## Tuning the density of Zn2AgBiO4 (Pmc2_1) through the biaxial strain in the (001) plane

For Zn2AgBiO4 (Pmc2_1), we search for the biaxial strain in the (001) plane that gives a density of 7.565 g/cm³, within 0.020 g/cm³, using PBEsol as implemented in VASP. We compute this quantity only at 0, +1.5, +3 and +4.5 %.

The first run, at 0 %, gives 7.870 g/cm³. With the current value too high, we turn to +1.5 %, because stretching a crystal usually lowers its density. This run yields 7.714 g/cm³. The straight line through the two most recent points crosses the target at roughly +2.9 %. Running at +3 %, as close as the settings allow, gives 7.560 g/cm³. The result meets the tolerance, and no further runs are needed.